The strain along [11-20] under uniaxial stress needed for a set mean nearest-neighbour distance of ErPt5 (P6/mmm)

Search over strain along [11-20] under uniaxial stress for ErPt5 (P6/mmm), target mean nearest-neighbour distance 2.712 Å within 0.001 Å, using PBEsol in VASP. Only -2.4, -1.6, -0.8 and 0 % are available as settings.

First run at 0 %: 2.722 Å. The value is too high. Since stretching a crystal usually moves its atoms apart, the next setting is -0.8 %, which gives 2.712 Å. This is within tolerance, and the search ends after two runs.